At which pressure does the mean nearest-neighbour distance of GaInO3 (P6_3/mmc) reach 1.9690 Å, within 0.0010 Å? LDA calculations in GPAW are used to find out. Runs are restricted to 0, 3, 6 and 9 GPa, with no intermediate settings possible.

Starting from 0 GPa gives 1.9871 Å.

The search moves to 3 GPa, because the value is too high and pressure usually brings the atoms closer together. The result there is 1.9778 Å.

By a linear estimate, the target lies at about 5.8 GPa. The next run uses 6 GPa, the nearest available, and gives 1.9695 Å.

This is within the tolerance, so the search ends after three runs.

Below is a list of all runs, from first to last.

| pressure (GPa) | mean nearest-neighbour distance (Å) |
|---|---|
| 0 | 1.9871 |
| 3 | 1.9778 |
| 6 | 1.9695 |